Calculations with Stillinger-Weber, performed in LAMMPS 22 Jul 2025, are used to locate the biaxial strain in its plane at which WMoSe4 (single layer) has a mean nearest-neighbour distance of 2.5439 Å, within 0.0030 Å. Within this study, a crystal can be computed at 0, +1, +2 and +4 % only.

An initial run is made at +4 %, and it gives 2.5691 Å. It is well established that stretching a crystal usually moves its atoms apart. As the current result was too high, the setting +2 % was the sensible next choice, and it returned 2.5436 Å. That is close enough to the target of 2.5439 Å, so the search stops after two runs. An interpolation between the calculated points places the exact value of 2.5439 Å near +2.02 %.